Task for Ba2CaWO6 (I4/m): tune the biaxial strain in the (110) plane until the volume per atom hits 15.101 Å³, within 0.040 Å³. All runs use PBEsol in VASP 6.6.1. We can run the calculations only at -1.2, 0, +1.2 and +2.4 %.

At 0 % the calculation returns 14.603 Å³.

The value so far is too low. Since stretching a crystal usually gives it more volume, the next run moves to +2.4 %, which gives 15.095 Å³.

The result falls within the tolerance, and the search ends.